### Searching crystals of space group R-3m for the desired mean nearest-neighbour distance

This section follows a search through 15 crystals of space group R-3m for a mean nearest-neighbour distance of 1.9685 Å, with a tolerance of 0.0500 Å, where each candidate was calculated in turn with r2SCAN in VASP. The mean atomic mass, already known for each candidate, is listed in the following table.

| candidate | mean atomic mass (u) |
|---|---|
| KNaI2 | 78.97 |
| Zn2Al3GaO8 | 29.24 |
| Ru5Si4Ge | 69.03 |
| LiBiSe2 | 93.47 |
| V2N | 38.63 |
| K2Pb3Bi | 151.46 |
| AgBiS2 | 95.24 |
| CoPtSi4 | 61.06 |
| NiPtSi4 | 61.02 |
| TlSbS2 | 97.56 |
| RbLaS2 | 72.12 |
| In2Se3 | 93.31 |
| Sn2Se3S | 84.40 |
| Lu2Zn17 | 76.92 |
| MgCd | 68.36 |

The choice of candidates was guided by a trend seen earlier for crystals of space group R-3m: where the mean atomic mass is higher, the mean nearest-neighbour distance is mostly larger as well.

Starting with RbLaS2, the calculation yields 3.0381 Å. Being too high, the result leads to Zn2Al3GaO8, a candidate with a lower mean atomic mass of 29.24 u. Its calculation gives 1.9251 Å. This crystal meets the target within the tolerance and ends the search.